For FeNiSeS (Pmm2), the task is to tune the biaxial strain in the (001) plane until the volume per atom is 17.164 Å³ to within 0.030 Å³. The calculations were done with rev-vdW-DF2 in VASP 6.6.1. Keep in mind that runs are only possible at -2, -1, 0, +1 and +2 %, so the answer has to be one of those settings.

Starting at −1 %, the result is 17.066 Å³.
The current value is too low, and stretching a crystal usually gives it more volume. That makes 0 % the sensible next step. It gave 17.238 Å³.
The target of 17.164 Å³ falls between the results for −1 % and 0 %, two neighbouring settings, yet neither one is close enough. 0 % comes nearest at 17.238 Å³. Interpolating linearly between them puts the target at roughly −0.4 %.